Using VASP 6.6.1 with r2SCAN, we looked for the share of C replaced by N at which HfC (rock salt) attains a volume per atom of 11.73 Å³, accepting results within 0.05 Å³. Runs are available at 0, 25, 50, 75 and 100 % and at no other settings.

Our first calculation was done at 25 %. It yields 12.19 Å³. This is too high. We needed a second point to see which direction helps and chose 50 %, which gives 11.95 Å³. A straight line through the last two runs reaches the target at about 73 %. The nearest available setting is 75 %, which gives 11.71 Å³. That result lies within the tolerance, and no further runs were needed. The search took three runs in total.

For reference, every run discussed so far is collected below in the order it was made.

```
share replaced (%),volume per atom (Å³)
25,12.19
50,11.95
75,11.71
```